## Tuning the lattice parameter c of H9C14I (Pnma) through the pressure

The question was what pressure brings the lattice parameter c of H9C14I (Pnma) to 4.482 Å, give or take 0.040 Å. I searched for the answer with rVV10 in VASP. Any run I do has to be at one of 0, 1.5, 3 and 6 GPa, as no other settings are possible.

I began with 0 GPa, which gave 4.761 Å.
The last result was too high, and since pressure usually shortens the lattice parameters, 3 GPa was the sensible next setting. That run gave 4.568 Å.
I was heading the right way but hadn't reached the target, so I tried 6 GPa next. The result was 4.385 Å.
I ended without a setting that works. 3 GPa and 6 GPa are adjacent settings whose results bracket 4.482 Å, yet both miss the tolerance. 3 GPa comes closest at 4.568 Å, and interpolating linearly puts the target near 4.4 GPa.